Effect of biaxial strain in the (001) plane on the density of Sr2ZrRuO6 (I4/m)

We want the biaxial strain in the (001) plane at which Sr2ZrRuO6 (I4/m) has a density of 5.539 g/cm³, to within 0.020 g/cm³. The runs below use r2SCAN in VASP. For this question, the choice is limited to 0, +1.5, +3 and +4.5 %, since those are the only settings at which runs are possible.

Run 1 is at 0 % and yields 5.901 g/cm³.
At this point the result is too high. It is known that stretching a crystal usually lowers its density. Following that, the next run uses +1.5 %, and the value there is 5.779 g/cm³.
A linear estimate from the last two runs puts the target near +4.5 %. We run at +4.5 %, the closest available setting, and get 5.542 g/cm³.
This is acceptably close to the target of 5.539 g/cm³, so the search is complete.